**Matching a required band gap within a set of crystals of space group P3m1 that contain arsenic**

Using HSE06@PBE in GPAW 26.7.0, the band gap is calculated for one candidate after another, in order to find which of 12 crystals of space group P3m1 that contain arsenic reaches 1.3 eV within 0.1 eV. The crystal structures had been relaxed with r2SCAN before these calculations. The candidates are listed below together with their known mean atomic mass.

| candidate | mean atomic mass (u) |
|---|---|
| Al2GaAs2P | 50.75 |
| Al3AsP2 | 36.30 |
| Al2Ga4As3P3 | 54.21 |
| Ga3AsP2 | 57.67 |
| AlGa2As3 | 65.20 |
| Al2BAs3 | 48.26 |
| InAgAsCl | 83.27 |
| YAlAs2 | 66.43 |
| AlInAs2 | 72.91 |
| In3AsP2 | 80.22 |
| Al2GaAsP2 | 43.43 |
| Al2AsP | 39.96 |

The choice is guided by earlier results for crystals of space group P3m1 that contain arsenic: where the mean atomic mass is higher, the band gap mostly takes a smaller value.

1. The search begins with AlGa2As3. Its band gap is calculated to be 1.6 eV.
2. The result lies above the target. The next choice is therefore AlInAs2, whose mean atomic mass of 72.91 u is higher. Its result is 1.3 eV.

This crystal therefore satisfies the condition, and the search ends after two runs.